Here we look for the thickness of a film with (111) faces at which the net spin moment per atom of Fe (bcc) equals 2.578 μB, within 0.010 μB, based on RPBE calculations in GPAW 26.7.0. Each crystal structure had first been relaxed with PBEsol, and these calculations build on that. Runs are available only at the following settings: 4, 4.8, 5.6 and 6.4 Å.

At 6.4 Å, the starting point, the result is 2.388 μB.

The search started at one end of the range of settings. That first value was too low, so the search has to head the other way. Trying 5.6 Å gives 2.405 μB.

The direction was right, but the step was too small. At 4.8 Å, further along, the result is 2.579 μB.

This result is close enough to the target of 2.578 μB, and the search stops after three runs.